## Searching among crystals of space group P-3m1 for a given mean nearest-neighbour distance

One of 12 crystals of space group P-3m1 is wanted whose mean nearest-neighbour distance is 2.672 Å within 0.030 Å. The mean nearest-neighbour distance comes from PET-OMat-S runs in UPET, one crystal per run.

For all candidates, the mean atomic mass is known in advance:

| candidate | mean atomic mass (u) |
|---|---|
| NiPd | 82.6 |
| BaZn2P2 | 66.0 |
| NbMoN2 | 54.2 |
| CuAg3Sn4 | 107.7 |
| Nb2N3 | 45.6 |
| Si5C | 25.4 |
| NbMo2 | 94.9 |
| CrAuSe2 | 101.7 |
| CoCu5Sn6 | 90.7 |
| Hf3V3Al6C10 | 44.1 |
| HgPt2Te3 | 162.3 |
| ZrTiC2 | 40.8 |

Earlier results for crystals of space group P-3m1 show that those with a higher mean atomic mass mostly have a larger mean nearest-neighbour distance. This guides the choice of candidates. The first candidate is NiPd, with a mean nearest-neighbour distance of 2.531 Å. The result is below the target. We move to a higher mean atomic mass and take CrAuSe2 (101.7 u), which gives 2.666 Å. The crystal fits the target 2.672 Å. The search is finished.